The aim of this part is to find the biaxial strain in the (001) plane at which the band gap of MgZnO2 (Cm) reaches 1.920 eV, to within 0.006 eV, using PBE+D3(BJ) calculations in CP2K. The geometries were not relaxed as part of these calculations, but had been relaxed beforehand with PBEsol. Only the settings -3, -1.5, 0, +1.5 and +3 % were available for the runs.

Starting at 0 %, the calculation returns 1.867 eV. This is too low, and one run alone does not show which way to go, so a second run was made at +3 %, which gives 1.703 eV. A straight line through the last two runs reaches the target at about −1.0 %, so the next run was made at the nearest available setting, −1.5 %, which gives 1.907 eV. Because the last step was in the right direction but too small, −3 % was tried next, further along, and it gives 1.923 eV. Since this result lies within the tolerance, the search was complete after four runs.